For ZnCd2Cl6 (C2/m), the goal is a mean nearest-neighbour distance of 2.545 Å within 0.001 Å, and PET-MAD-S 1.6+D3(BJ) calculations in UPET 0.3.1 are used to find the biaxial strain in the (010) plane that achieves it. Because the runs could be performed only at -0.8, 0, +0.8 and +1.6 %, the search for the wanted value is restricted to these settings.

Starting at 0 %, the calculation returns 2.538 Å. The value so far was too low. Because stretching a crystal usually moves its atoms apart, the next run used +1.6 %, which gave 2.545 Å. At +1.6 %, the value of 2.545 Å satisfies the target of 2.545 Å, which completes the search in two runs.